# Setting the minimum direct gap of MgZrF6 (Fm-3m) through the pressure

Here is the question. At which pressure does the minimum direct gap of MgZrF6 (Fm-3m) reach 12.1 eV, within 0.1 eV? We answer it with GLLB-SC calculations in GPAW. The atoms were not relaxed in these runs. That step had been done before, with PBE. Nothing between the listed points is computed. The available settings are 0, 5, 10 and 20 GPa.

The first run is at 0 GPa. It gives 11.3 eV. At the extreme setting used first, the computed value is too low. The remaining settings lie on a single side, and 5 GPa is taken next. It gives 11.6 eV. The last two runs define a straight line. That line reaches the target around 13.3 GPa. So we go to 10 GPa, which gives 11.7 eV. The value improved but has not reached the target. So we continue to 20 GPa, which gives 12.1 eV. That is close enough to the target. The search took four runs.